Among 9 crystals of space group C2/m, I looked for one with a refractive index of 2.134, within 0.020, calculating the refractive index with r2SCAN in the unnamed code for one candidate at a time.

For each candidate, the band gap has been calculated previously and is given in the following table.

| candidate | band gap (eV) |
|---|---|
| In2Ge2O7 | 2.747 |
| Y2Si2O7 | 5.455 |
| La2YCu3O6 | 2.804 |
| Y2ScAg3O6 | 2.739 |
| Y2ScAu3O6 | 2.763 |
| Y2ScCu3O6 | 2.737 |
| MgAs2O6 | 3.266 |
| MgTa2O6 | 5.022 |
| Sc2S3 | 1.436 |

Earlier results for crystals of space group C2/m show that those with a larger band gap mostly have a lower refractive index. I used this to guide the choice of candidates.

The search began with Y2ScCu3O6, which gave 2.217.

To bring the value down, the next crystal needed a larger band gap. I took MgAs2O6, with 3.266 eV, and the result was 1.784.

A straight line through the last two results puts the target at a band gap of about 2.838 eV. Of the candidates left, La2YCu3O6 comes nearest, at 2.804 eV, and it gave 2.146.

This crystal is therefore the one sought, found after three runs.